The aim is to find the biaxial strain in the (0001) plane at which the density of ZnS (wurtzite) reaches 3.87 g/cm³, within 0.01 g/cm³. Calculations with PET-OMat-S in UPET answer this. Each calculation must use one of the settings 0, +0.75, +1.5 and +2.25 %. Settings outside this list are not available.

Starting at 0 %, the calculation returns 4.00 g/cm³. The last result was too high. The correction follows from the fact that stretching a crystal usually lowers its density. The next run was made at +0.75 %. This gave 3.96 g/cm³. Drawing a straight line through the last two points places the target near +2.44 %. At +2.25 %, the nearest setting, the result is 3.87 g/cm³. With this result, the target of 3.87 g/cm³ is met within the tolerance. The search is complete.